### Candidates for a target Young's modulus among crystals of four elements

Among 9 crystals of four elements, a crystal with a Young's modulus of 90.0 GPa ± 8.0 GPa is sought. Candidates are calculated one by one with SevenNet-0+D3(BJ) in SevenNet 0.13.0. Earlier calculations give the following values of the volume per atom for the candidates.

| candidate | volume per atom (Å³) |
|---|---|
| Al2Ga3InN6 (P31m) | 11.69 |
| Mo2TeSeS2 (Pm) | 20.01 |
| LaZnPO (P4/nmm) | 17.46 |
| Li6LaYAs4 (P2/m) | 17.65 |
| Cu2WP2Cl2 (Fmm2) | 21.87 |
| MgZn2Cd3O6 (C2) | 14.25 |
| BaTaNO2 (P4mm) | 14.11 |
| MgCdHgO3 (Cm) | 15.32 |
| Al3Ga5Se6S2 (P3m1) | 24.04 |

For crystals of four elements, earlier results indicate that the Young's modulus is mostly lower when the volume per atom is larger. This is used to select candidates. Starting with LaZnPO gives 98.1 GPa. This is too high, so a crystal with a larger volume per atom is next: Li6LaYAs4, with a volume per atom of 17.65 Å³. It gives 86.0 GPa. With a deviation from 90.0 GPa inside the tolerance, this crystal is the one sought.